At which strain along [100] under uniaxial stress does ScAl3Ga4N8 (Pm) reach a band gap of 3.113 eV, within 0.007 eV? I worked this out with r2SCAN calculations in VASP. Keep in mind that the calculations can only be done at -3, -2, -1 and 0 %.

Starting at 0 %, the calculation gave 3.197 eV.

After the first result came back too high at an end of the range, the search could only go one way. −2 % was next in line and returned 3.112 eV.

With that, the target of 3.113 eV is met within the tolerance, and the search is done.